## Biaxial strain in the (10-10) plane and the band gap of ZnSiN2 (P3m1)

At which biaxial strain in the (10-10) plane does the band gap of ZnSiN2 (P3m1) reach 0.428 eV, within 0.010 eV? PBE calculations in VASP answer this. The entries for this crystal cover -1, 0, +1 and +2 % and no other settings.

The first run, at +1 %, gives 0.513 eV.
Too high so far. A second run at +2 % fixes the direction and gives 0.422 eV.
This meets the target: at +2 % the result is 0.422 eV, after two runs.